Calculations with PBE+D3(BJ) in CP2K 2026.2 serve to find the biaxial strain in the (0001) plane at which the in-plane stress of Hg2SeS (P3m1) equals 1.91 GPa within 0.20 GPa. Calculations are available only at -2.4, -1.2, +1.2 and +2.4 %.

The first run, at +1.2 %, gives 0.90 GPa.

The value so far is too low. Since more stretching needs more tensile stress, the next setting is +2.4 %, which gives 1.82 GPa.

This falls within the tolerance, which concludes the search.